# Dependence of the mean nearest-neighbour distance of InN (wurtzite) on share of In replaced by Al

For InN (wurtzite), the share of In replaced by Al is sought at which the mean nearest-neighbour distance equals 1.898 Å within 0.007 Å. All runs use PBE in VASP 6.6.1. Runs exist for 0, 33.3, 50, 83.3 and 100 % only.

The first run, at 33.3 %, gives 1.998 Å. The result exceeds the target. To find the direction, a second run follows at 50 % and yields 1.970 Å.

On a straight line through the previous two results the target falls at about 93 %. Running at 100 %, the nearest setting, gives 1.902 Å. The search is complete after three runs, since the result lies within the tolerance.